Which of the crystals of space group R3c has the wanted band gap

We want to find, among 15 crystals of space group R3c, a crystal whose band gap is 1.09 eV, allowing 0.10 eV. The band gap is calculated for one candidate after another with r2SCAN in GPAW.

The table below gives the formation energy of the candidates, as found in earlier calculations.

```
candidate  formation energy (eV/atom)
Ag3AsSe3                      -0.1313
Ag3AsO3                       -0.6176
AlInS3                        -0.9708
Ag3BiS3                       -0.2310
TiRuO3                        -2.2139
AlGaS3                        -0.9476
AlBiO3                        -2.2359
NiSnO3                        -1.5624
CsSnF3                        -2.6680
HfZnO3                        -2.8615
ScInO3                        -2.8110
Na3AsSe3                      -0.9424
ZrNiO3                        -2.6512
AlFeO3                        -2.3861
ZnGeO3                        -1.6909
```

Among crystals of space group R3c, a higher formation energy has mostly gone with a smaller band gap in earlier results. We use this to decide which candidate to try.

For NiSnO3, the first candidate, the band gap is 1.32 eV. Too high. The next candidate, AlInS3, has a higher formation energy of -0.9708 eV/atom and gives 2.17 eV. With AlInS3, the value went the wrong way despite the rule of thumb. Evidently the formation energy is not the only factor, and the search goes on. We are above the target, so we move to a higher formation energy and take Ag3BiS3 (-0.2310 eV/atom). The result is 1.08 eV. This crystal satisfies the requirement, and we can stop after three runs.